## Solving for the share of Sc replaced by Ga at which Sc2O3 (R-3c) reaches a target lattice parameter a

The target is a lattice parameter a of 5.019 Å for Sc2O3 (R-3c), within 0.020 Å. The setting to vary is the share of Sc replaced by Ga. Each run uses PBEsol in VASP 6.6.1. Only the following settings can be computed: 0, 25, 50, 75 and 100 %.

First run: at 75 %, the value is 5.084 Å. Too high. A single run cannot show the direction. The next run is at 100 %. It yields 5.006 Å.

This is close enough. The search is complete after two runs. Between the runs, the value would be exactly 5.019 Å near 95.8 %.